## Reaching a target density in Cd4TeSeS2 (R3m) by adjusting the biaxial strain in the (0001) plane

The question is at which biaxial strain in the (0001) plane the density of Cd4TeSeS2 (R3m) reaches 5.142 g/cm³, within 0.010 g/cm³. Calculations with PET-OMat-S in UPET are used to answer it. No settings other than -2, -1, 0, +1 and +2 % can be run.

A first run at 0 % gives 5.073 g/cm³.

So far the value is too low. The relevant fact is that stretching a crystal usually lowers its density. Accordingly, -1 % is tried next. Its result is 5.137 g/cm³. This result is within the tolerance. No further run is needed.